Using optB88-vdW in VASP 6.6.1, we search for the biaxial strain in the (001) plane at which the density of VWC2 (Pmm2) lies within 0.020 g/cm³ of 10.618 g/cm³. We are restricted to the settings 0, +1, +2 and +3 %, and no other runs can be performed.

The first run, at +2 %, gives 10.479 g/cm³.

At this stage the value is too low. It is known that stretching a crystal usually lowers its density, and so the setting 0 % should bring the value closer to the target. The run gives 10.753 g/cm³.

The straight line through the two latest runs meets the target at about +1.0 %. Taking the nearest available setting, +1 %, we find 10.614 g/cm³.

The result lies within the tolerance, and the search for 10.618 g/cm³ is complete after three runs.